Tuning the volume per atom of SrLi4N2 (I4_1/amd) by biaxial strain in the (001) plane

The question is which biaxial strain in the (001) plane gives SrLi4N2 (I4_1/amd) a volume per atom of 13.308 Å³, allowing 0.020 Å³. It is settled by PET-MAD-S 1.6+D3(BJ) calculations in UPET. Calculations are available only at the following settings: -1.5, -1, -0.5 and 0 %.

A first calculation at 0 % returns 13.533 Å³.
So far the result is too high, and stretching a crystal usually gives it more volume. The search therefore moves to -1 %, which gives 13.315 Å³.
The search is complete after two runs, since the result lies within the tolerance.